To find the biaxial strain in the (0001) plane at which NiSb (NiAs type) has a density of 8.917 g/cm³ (within 0.020 g/cm³), I ran a series of r2SCAN calculations in VASP 6.6.1. The available settings are limited to -2, -1, 0, +1 and +2 %, so the answer has to be taken from among these.

At 0 %, the calculation gives 8.752 g/cm³. Because stretching a crystal usually lowers its density, and the current value is too low, the appropriate next step is −1 %. The run there gives 8.854 g/cm³.

A straight line through the last two runs reaches the target at about −1.6 %. The nearest available setting is −2 %, which gave 8.954 g/cm³. Neither −2 % nor −1 % gives a result within the tolerance, although the target of 8.917 g/cm³ lies between their results and the two are neighbouring settings. The search therefore ends with no match. The better of the two is −2 %, at 8.954 g/cm³, and a straight line between the results would meet the target near −1.6 %.